In this exercise, the strain along [100] under uniaxial stress is varied until the band gap of MnCdTeSe (Cm) lies within 0.005 eV of 0.351 eV. The band gap is calculated with PBEsol in VASP. You may choose from -1.5, -0.75, 0, +0.75 and +1.5 %, and no other settings are possible.

At 0 %, the first run gives 0.403 eV. This is too high, and a single run does not show which way to go, so a second run is made at +0.75 %. It gives 0.379 eV. The last two runs, joined by a straight line, point to about +1.62 %. At +1.5 %, the nearest setting available, the result is 0.350 eV. So the answer is +1.5 %, where the value is 0.350 eV. It took three runs to reach 0.351 eV.